This section determines the pressure for which the Fermi velocity of AlRu (CsCl type) is 5.91 ×10⁵ m/s within 0.02 ×10⁵ m/s. All runs use SCAN in GPAW. The calculations used crystal structures relaxed with r2SCAN. Runs are available at 0, 3, 6 and 12 GPa and at no intermediate or further settings.

The first run, at 0 GPa, gives 5.82 ×10⁵ m/s. The first run used a setting at one end of the available range, and the result was too low. Only settings on one side are therefore left, and 6 GPa was run next. It gave 5.99 ×10⁵ m/s.

A linear estimate based on the last two runs gives 3.2 GPa. This is rounded to the nearest available setting, 3 GPa, which gives 5.91 ×10⁵ m/s. Since this is close enough to 5.91 ×10⁵ m/s, the search is complete.